We want the strain normal to the plane of Pb4Te2SeS (Pmm2) to come to 0.653 %, within 0.100 %, and ask which biaxial strain in the (001) plane achieves this. The answer comes from PBE calculations in the unnamed code. Only the settings -1.6, -0.8, +0.8 and +1.6 % are open to calculation, and no values in between can be tried.

Starting at +0.8 %, we find −0.577 %. So far the value is too low. Physics gives a clear hint here: a crystal that is stretched in a plane usually gets thinner across it. Following that hint, we move to −1.6 % and obtain 1.217 %. Drawing a straight line through the last two results, we expect the target at roughly −0.85 %. We run at −0.8 %, the closest available setting, and obtain 0.600 %. This result lies within the tolerance, which completes the search.

All of these runs are gathered in the table that follows, listed in the order in which they were done.

```
strain (%)	normal strain (%)
0.8	-0.577
-1.6	1.217
-0.8	0.600
```